The task is to find the biaxial strain in the (010) plane at which TaW3S8 (Pmm2) has a density of 7.25 g/cm³, to within 0.02 g/cm³. The calculations use r2SCAN+D3(BJ) in VASP. Our choice is restricted to -1, 0, +1 and +2 %, because these are the only settings at which a run can be done.

The first run, at -1 %, gives 7.62 g/cm³. At this point the value is too high. Recall that stretching a crystal usually lowers its density. Following this, we move to 0 %, which gives 7.49 g/cm³.

Drawing a straight line through the last two points, we expect the target at about +1.8 %. At +2 %, the nearest setting we can use, the result is 7.25 g/cm³. This is close enough to 7.25 g/cm³, so the search is complete after three runs.

The following table summarises the runs discussed so far, from first to last.

```
strain (%)  density (g/cm³)
-1                     7.62
0                      7.49
2                      7.25
```